The aim here is to find the biaxial strain in the (010) plane at which VMo3Te6S2 (Pmm2) attains an in-plane stress of 2.1 GPa, to within 0.5 GPa. The answer comes from calculations with LDA, run in CP2K. Within this study, a crystal can be computed at -3, -1.5, +1.5 and +3 % only.

An initial run is made at -1.5 %, and it gives -2.5 GPa.

It is well established that more stretching needs more tensile stress. As the current result was too low, the setting +1.5 % was the sensible next choice, and it returned 2.4 GPa.

That is close enough to the target of 2.1 GPa, so the search stops after two runs.